For Ga3InSe3S (P3m1), we search for the biaxial strain in the (0001) plane that gives a band gap of 1.560 eV within 0.050 eV, calculating each setting with PBE0@PBE in GPAW 26.7.0. Before the calculations, all structures were relaxed with a different method, PBE+D3(BJ). Keep in mind that calculations are available only at 0, +0.75, +1.5 and +2.25 %, so the answer has to be one of these settings.

A first run at +2.25 % gives 1.404 eV. A value that is too low at an extreme setting leaves only one direction open. Accordingly, +1.5 % was examined next, and it gave 1.667 eV. The search ends without a match. The neighbouring settings +1.5 % and +2.25 % give results on either side of 1.560 eV, and both fall outside the tolerance. Of the two, +1.5 % comes closest, at 1.667 eV. Interpolating linearly between them puts the target at about +1.81 %.